Our target is a transverse speed of sound of 5.8 km/s, with a tolerance of 0.1 km/s, somewhere among 14 crystals of three elements. We calculate the candidates one by one with MACE-MPA-0 in MACE 0.3.16.

To guide the choice, here is the mean atomic mass of every candidate, known before the search.

```
candidate  structure  mean atomic mass (u)
Mn2Ni9Pt      P4/mmm                  69.4
Al2Co9Ge      P4/mmm                  54.7
CdSnS3           R-3                  65.5
Al6PtRu5        C2/m                  71.9
VMo2N3         P-6m2                  47.5
SnPTe3        P2_1/c                 106.5
Na3InO2         Pmmm                  36.0
CoRuSi4         C2/m                  45.4
Ga6PN5          P31m                  43.3
Sc2AlN3        P-3m1                  26.5
CrMo7N8         Pmm2                  52.2
FeCo2Pd       P2_1/m                  70.0
Ni3Ag2Sn2         Cm                  89.9
Hf5P4C          R-3m                 102.8
```

Earlier results for crystals of three elements show that those with a higher mean atomic mass mostly have a lower transverse speed of sound. This guides which candidate to try next.

Our first calculation, for VMo2N3, gives a transverse speed of sound of 4.6 km/s. Too low, so we choose a lower mean atomic mass. The next candidate is Sc2AlN3 (26.5 u), which gives 5.8 km/s. Since this matches 5.8 km/s within the tolerance, the search ends with this crystal.